**Locating a target band gap among crystals of two elements**

The question here is which of 14 crystals of two elements has a band gap of 1.35 eV, within 0.10 eV. The band gap is calculated with HSE06 in VASP 6.6.1, one candidate at a time. These calculations start from structures previously relaxed with rVV10. The candidates and their known mean atomic mass are these:

```
candidate,mean atomic mass (u)
WTe2 (Pa-3),146.35
WO2 (P6_3/mmc),71.95
FeTe (P4/nmm),91.72
GeTe (NiAs type),100.11
SnO (Pmn2_1),67.35
MoS3 (Cmcm),48.03
MoSe2 (Pa-3),84.63
SeC (P2_13),45.49
MoSe2 (CdI2 type),84.63
MoS3 (P2_1/m),48.03
BN (P-6m2),12.41
GeS (R3m),52.34
BAs (Fmm2),42.87
BP (P6_3/mmc),20.89
```

The choice is guided by a trend seen in earlier results for crystals of two elements: a higher mean atomic mass mostly comes with a smaller band gap. Starting with MoSe2 (Pa-3), we obtain 0.00 eV. That falls short, so a crystal with a lower mean atomic mass is next. For MoS3 (Cmcm), with a mean atomic mass of 48.03 u, we find 0.00 eV. Being below the target, this points to a lower mean atomic mass, so we try BP at 20.89 u. It yields 0.44 eV. Since the result is too low, we move to BN, whose mean atomic mass of 12.41 u is lower. Its result is 5.70 eV. A search of this kind can end without a result, and this one did. The rule that steered the search, together with the values already obtained, places the wanted mean atomic mass between 12.41 u and 20.89 u. None of the remaining candidates lies in that interval, and the closest result, 0.44 eV, belonged to BP.